# Mn2CoNi (P2/m): finding the right biaxial strain in the (001) plane for a target volume per atom

At which biaxial strain in the (001) plane does the volume per atom of Mn2CoNi (P2/m) come to 10.48 Å³, give or take 0.04 Å³? We answer this with PBEsol runs in VASP 6.6.1. The available settings are limited to -2.4, -1.2, 0, +1.2 and +2.4 %, and the answer must be sought among these.

At +2.4 % the first run comes out at 10.54 Å³.

With the value too high and knowing that stretching a crystal usually gives it more volume, we step over to 0 %. That run gives 10.17 Å³.

The target lies between the results at 0 % and +2.4 %, so next we tried +1.2 %, in between. It gives 10.36 Å³.

So the available settings skip over the target: +1.2 % and +2.4 % are adjacent, their results straddle 10.48 Å³, and both are outside the tolerance. Closest is +2.4 % at 10.54 Å³. Linear interpolation between them suggests about +2.0 %.